**Finding the pressure that gives Zr (hcp) a target shortest interatomic distance**

The aim of this search is to find the pressure at which the shortest interatomic distance of Zr (hcp) reaches 3.142 Å, within 0.004 Å. The question is answered with LDA calculations in the unnamed plane-wave code. It should be kept in mind that the runs are restricted to the settings -2, -1, 0, 0.9, 2.1, 4.5, 9, 15, 22.5 and 30 GPa.

The search begins at 4.5 GPa, where the result is 3.090 Å.

Pressure usually brings the atoms closer together, as is known from physics. With the current value too low, this fixes the side on which the next setting lies, and −2 GPa was therefore run. Its result was 3.143 Å. With this result the target of 3.142 Å is met within the tolerance, and the search ends.